We want to find the pressure that brings the lattice parameter a of Hf2SnSe6 (Immm) to 4.922 Å, with a tolerance of 0.003 Å, using MACE-MPA-0 calculations in MACE. We are restricted to the settings 0, 1, 2 and 4 GPa, and no other runs can be performed.

Starting at 0 GPa, we find 4.940 Å. At this stage the value is too high. It is known that pressure usually shortens the lattice parameters, and so the setting 2 GPa should bring the value closer to the target. The run gives 4.903 Å.

A straight line through the last two runs reaches the target at about 1.0 GPa. The nearest available setting is 1 GPa, and it gives 4.921 Å. The result lies within the tolerance, and the search for 4.922 Å is complete after three runs.

The runs discussed so far are gathered here, listed in the order in which they were performed.

| pressure (GPa) | a (Å) |
|---|---|
| 0 | 4.940 |
| 2 | 4.903 |
| 1 | 4.921 |